# Searching crystals of space group Cmcm for a wanted mean nearest-neighbour distance

The task is to find a crystal with a mean nearest-neighbour distance of 1.93 Å among 10 crystals of space group Cmcm. A result within 0.03 Å counts. We run SevenNet-l3i5 in SevenNet, one candidate at a time.

We already know the mean atomic mass for every candidate. Here it is:

```
candidate	mean atomic mass (u)
HfSi2	78.22
CuSeO4	34.42
FeSb	88.80
LiCuO	28.83
Hf2ZnO5	62.79
TaSbSe5	99.65
Cu	63.55
MgSeO4	27.88
TaSbO5	54.67
CaTi2O5	26.98
```

We can use a trend seen in crystals of space group Cmcm. Those with a higher mean atomic mass mostly have a larger mean nearest-neighbour distance.

1. The first candidate is MgSeO4. Its mean nearest-neighbour distance comes out at 1.73 Å.
2. Since the value is too low, a crystal with a higher mean atomic mass is chosen next. This is CuSeO4, with 34.42 u, and it gives 1.73 Å.
3. With the result below the target, the search moved to TaSbO5, whose mean atomic mass is higher at 54.67 u, and obtained 1.92 Å.

This crystal is the one we were looking for.